The question addressed here was at which share of N replaced by O the maximum gap near the Fermi level of Al2Ga3N5 (Cm) would equal 1.599 eV to within 0.200 eV. It was answered with PBE+D3 calculations in CP2K 2026.2. The geometries used here were taken from earlier relaxations with PBEsol. The grid of settings comprised 0, 6.67, 10 and 20 % only.

Starting at 0 %, we obtained 2.560 eV. A value that was too high came from the first run, which used an extreme setting. The remaining settings all lay on one side, so 6.67 % was taken next, with a result of 2.248 eV. The straight line through the previous two runs crossed the target at about 20.5 %. At 20 %, the setting nearest to this, the value was 1.318 eV. Since the results at 6.67 % and 20 % bracketed the target, 10 % was chosen next and gave 2.099 eV. The search ended without a suitable setting. The results for the neighbouring settings 10 % and 20 % bracketed the target of 1.599 eV, yet both lay outside the tolerance. Of the two, 20 % came closest, giving 1.318 eV, and a straight line between them reached the target at roughly 16.4 %.

The table below lists the complete set of runs, ordered as they were carried out.

```
share replaced (%)  max. gap near the Fermi level (eV)
0                                                2.560
6.67                                             2.248
20                                               1.318
10                                               2.099
```